Target: an elastic constant C11 of 90 GPa, within 3 GPa, among 11 crystals that contain iodine. Each candidate is calculated in turn with LDA in CP2K. Known values of the mean nearest-neighbour distance, from earlier calculations, are as follows.

```
candidate          mean nearest-neighbour distance (Å)
LaSc2S4I (P4/mmm)                                 2.56
BiIO (P4/nmm)                                     2.67
AsTeI (P3m1)                                      2.86
ScI3 (P-31m)                                      2.84
BiI3 (P-31m)                                      3.07
GeBi2I2 (R-3m)                                    3.03
CuI2 (P4_2/nmc)                                   2.52
RbKIBr (R3m)                                      3.32
SbI3 (P-31m)                                      3.01
AsI3 (P-31m)                                      2.84
VI2 (CdI2 type)                                   2.78
```

Within crystals that contain iodine, the mean nearest-neighbour distance and the elastic constant C11 have tended to move in opposite directions: those with a larger mean nearest-neighbour distance mostly have a lower elastic constant C11. This informs the choice.

Run 1: BiIO, with 111 GPa.

With the result too high, the search moves to AsI3, whose mean nearest-neighbour distance is 2.84 Å, a larger value. It yields 39 GPa.

Linear estimate from the last two results: a mean nearest-neighbour distance of about 2.72 Å. The closest candidate left is VI2, at 2.78 Å, which yields 70 GPa.

After three runs, the search ends without a candidate. The guiding rule and the data collected place the required mean nearest-neighbour distance between 2.67 Å and 2.78 Å, and no remaining untried candidate lies there. Closest result: VI2, with 70 GPa.